A search was made for the pressure at which the elastic constant C44 of MoC (WC type) equals 281.10 GPa to within 1.00 GPa, using PBEsol as implemented in VASP. Only the settings 0, 2.5, 5 and 10 GPa can be examined, as the runs are restricted to these values.

The value obtained at 0 GPa, the starting point, is 275.31 GPa.

With the first run placed at one end of the range of settings and its result too low, the remaining candidates all lay on one side, and the following run, at 2.5 GPa, gave 281.06 GPa.

This lies within the tolerance, and the search ended there.